Which number of layers gives AlSe (C2/m) an ionisation energy of 5.204 eV, to within 0.010 eV? We find out by calculating with r2SCAN+D3(BJ) in GPAW. We can only run calculations at 1, 2, 3 and 5 layers, so those are the settings we have to work with.

Running first at 5 layers, we get 5.077 eV. Starting at an end of the range, we get a value that is too low. That leaves one direction to search in. 3 layers comes next and gives 5.134 eV. Good direction, too short a step. We go further, to 2 layers, and get 5.199 eV. This one lands close enough to 5.204 eV, inside the tolerance, and the search ends.